We searched for the pressure at which the volume per atom of InSe (P6_3/mmc) equals 28.14 Å³ to within 0.07 Å³. All runs used PBE+D4 as implemented in CP2K. Only the settings 0, 0.5, 1, 1.5 and 2 GPa can be computed.

At 1.5 GPa, the first calculation gave 28.36 Å³.
So far the result is too high. It is known that pressure lowers the volume per atom. The search therefore moves to 2 GPa. There the value is 28.00 Å³.
No available setting meets the tolerance. The results for 1.5 GPa and 2 GPa, two adjacent settings, lie on either side of 28.14 Å³. The better of these is 2 GPa, giving 28.00 Å³. Interpolating linearly between them, the target would be reached at about 1.81 GPa.